Calculations with r2SCAN+D4 in the unnamed code were performed for one candidate at a time, to identify which of 15 crystals that contain nitrogen has a band gap of 1.93 eV within 0.20 eV.

The candidates and their volumes per atom, as obtained in earlier calculations, are as follows.

```
candidate         volume per atom (Å³)
H9C14NO (P2_1/c)                 9.262
Al4CN2O (I-42m)                 10.711
BeInN (P2_1/c)                  13.206
Ca3Mg3N4 (C2)                   14.980
HC4BrN (P-1)                    13.575
AlGa4InN6 (R3)                  11.712
SiBPN4 (R3)                     11.655
Al3InN4 (P-43m)                 11.476
InAlN2 (P-4m2)                  12.683
LiBeN (P2_1/c)                   8.307
Si3N4 (P31c)                    10.377
GaIn2N3 (P3m1)                  14.056
GaN (wurtzite)                  11.257
Mg3N2 (R-3c)                    11.858
Al2In3N5 (I-4m2)                13.213
```

Among crystals that contain nitrogen, a larger volume per atom has mostly gone with a smaller band gap in earlier results, and the selection was made accordingly.

1. The first candidate is HC4BrN, with a band gap of 1.63 eV.
2. To raise the result, a candidate with a smaller volume per atom was selected: Al2In3N5, with 13.213 Å³. It gives 0.87 eV.
3. Al2In3N5 moved the result away from the target. The volume per atom thus does not fully govern the outcome, and the search was continued. Since the value falls short of the target, Mg3N2 was taken next because of its smaller volume per atom of 11.858 Å³. The result is 1.87 eV.

This crystal meets the criterion, and the search stops here.